Our task is to find the pressure at which AlGa3O6 (Cm) has a minimum direct gap of 5.5 eV, within 0.1 eV. Calculations with PBE0@PBE, run in GPAW 26.7.0, will answer it. The atomic positions and cell shapes come from an earlier relaxation with PBE. The choice is restricted to 0, 2, 4 and 8 GPa, since these are the only settings at which a run can be made.

Starting at 2 GPa, we find 5.1 eV. Too low, then. One point says nothing about direction, so we add a run at 0 GPa and obtain 5.0 eV. The last two points, joined by a straight line, reach the target at about 10.0 GPa. At 8 GPa, the nearest setting, the result is 5.4 eV. This meets the tolerance, and no further runs are needed.